I now ask what biaxial strain in the (010) plane brings the in-plane stress of In3Cu2Au2Sn (Pmm2) to 0.853 GPa, allowing a tolerance of 0.100 GPa. To find out, I carried out a series of PET-OMat-S calculations in UPET 0.3.1. Calculations are available only at the following settings: -2, -1, +1 and +2 %.

A first calculation at +1 % yields 0.607 GPa. It is known that more stretching needs more tensile stress. With the current value too low, this points me towards +2 %, where the result is 0.911 GPa. The result falls within the tolerance, and two runs were enough to reach it.